Exercise: which of 9 crystals that contain cadmium has a Young's modulus of 90.2 GPa, within 2.0 GPa? The Young's modulus is calculated one candidate at a time with PBEsol in the unnamed plane-wave code. The table lists the mean nearest-neighbour distance of every candidate, taken from earlier calculations.

| candidate | structure | mean nearest-neighbour distance (Å) |
|---|---|---|
| AlGaIn2Cd2O8 | R3m | 2.02 |
| Mg3Zn2CdSe6 | P31m | 2.50 |
| Zn2Cd2Te3Se | P3m1 | 2.63 |
| Zn3Cd2SeS4 | I-4m2 | 2.40 |
| Zn2CdTe3 | P6_3mc | 2.66 |
| MgCd4Te5 | R3m | 2.80 |
| ZnCdSe2 | R3m | 2.49 |
| Cd2TeSe | P2 | 2.69 |
| Zn2CdHg2Te5 | Imm2 | 2.73 |

Among crystals that contain cadmium, a larger mean nearest-neighbour distance mostly goes with a lower Young's modulus, according to earlier results. The search uses this rule.

The first run concerns Zn2CdHg2Te5 and gives 45.4 GPa. The result falls short of the target. We therefore choose Zn3Cd2SeS4, whose mean nearest-neighbour distance is smaller (2.40 Å), and obtain 64.7 GPa. The result is below target, so a smaller mean nearest-neighbour distance is called for. AlGaIn2Cd2O8 has 2.02 Å and comes out at 104.7 GPa. Result: no crystal found. The target was 90.2 GPa, and by the guiding rule the mean nearest-neighbour distance of a suitable crystal should lie between 2.02 Å and 2.40 Å. None of the candidates not yet tried has mean nearest-neighbour distance in this interval. The nearest value obtained was 104.7 GPa, for AlGaIn2Cd2O8.